## The maximum zone-centre phonon frequency without LO shift of crystals of 5 elements: looking for a match

Calculations with PET-OMat-S+D3(BJ) in UPET 0.3.1 are used to identify which of 10 crystals of 5 elements reaches a maximum zone-centre phonon frequency without LO shift of 208.67 cm⁻¹, within 40.00 cm⁻¹. The candidates are treated one at a time. Each candidate's volume per atom is known from earlier work of this kind and is shown in the following table.

```
candidate       structure  volume per atom (Å³)
CsRbIn2BrCl5         Imm2                33.902
BaSrTiSnO6           Pmmm                13.237
Rb2SrSnIBr5          Pmmm                42.083
H3C8NOF2           P2_1/c                10.451
Sr2CaGa3Si3H3          R3                17.568
NaLaMgMoO6          F-43m                11.944
AlGaIn2Sb3As         Amm2                30.161
RbLaMgMoO6          F-43m                12.572
Ga12BiSb2As3P6         P1                23.115
Sr2CaGa3Ge3H3          R3                18.155
```

In crystals of 5 elements, as earlier calculations show, a larger volume per atom mostly coincides with a lower maximum zone-centre phonon frequency without LO shift. The search takes this tendency as its guide. The first candidate is H3C8NOF2, whose maximum zone-centre phonon frequency without LO shift comes out as 3221.73 cm⁻¹. Since the value is too high, the next candidate should have a larger volume per atom. CsRbIn2BrCl5, with 33.902 Å³, gives 244.09 cm⁻¹. This crystal is therefore the one sought, and the search ends here.